The aim is a density of 6.68 g/cm³ for CdSe (rock salt), within 0.01 g/cm³, and the setting to vary is the strain along [111] under uniaxial stress. Each run is a PW91 calculation in GPAW. The runs I have available cover 0, +1.2, +2.4 and +3.6 % and nothing in between.

The first run, at 0 %, gives 6.77 g/cm³.

I have a value that is too high. Because stretching a crystal usually lowers its density, the next setting to try is +2.4 %, and it yields 6.71 g/cm³.

From a straight line through the two latest points I estimate about +3.6 %. So I run at +3.6 %, the nearest setting available, and find 6.68 g/cm³.

That is within the tolerance, so I stop here.